This memo sets out a search among 10 films with (010) faces that contain silicon for a work function of 3.950 eV within 0.030 eV, calculating one candidate at a time with r2SCAN in the unnamed code. Values of mean nearest-neighbour distance from earlier calculations are available for all candidates and are given here.

```
candidate,crystal structure,film,mean nearest-neighbour distance (Å)
TiVSi4(010),Amm2,3.5 Å,2.406
CoNi2PtSi4(010),–,"12 Å, Pt at the surface",2.283
Sc2Pt3Si2(010),Pbam,4.3 Å,2.516
W2MoSi5Ge(010),Cm,6.8 Å,2.536
LaSi(010),Pnma,7.9 Å,2.757
NiPdSi2(010),Pmc2_1,11.9 Å,2.326
HfCoNiSi2(010),C2/m,3.7 Å,2.299
TiSiGe(010),Fdd2,6.5 Å,2.577
TiSi(010),Pnma,9.1 Å,2.450
Ti2SiC(010),Pmc2_1,14.1 Å,2.190
```

The selection draws on earlier results for films with (010) faces that contain silicon, in which a larger mean nearest-neighbour distance has mostly been accompanied by a smaller work function. W2MoSi5Ge(010) was calculated first and gives 4.295 eV. Being too high, this points towards a larger mean nearest-neighbour distance. The candidate TiSiGe(010), with a mean nearest-neighbour distance of 2.577 Å, gives 3.934 eV. This crystal meets the requirement, and no further candidates need checking.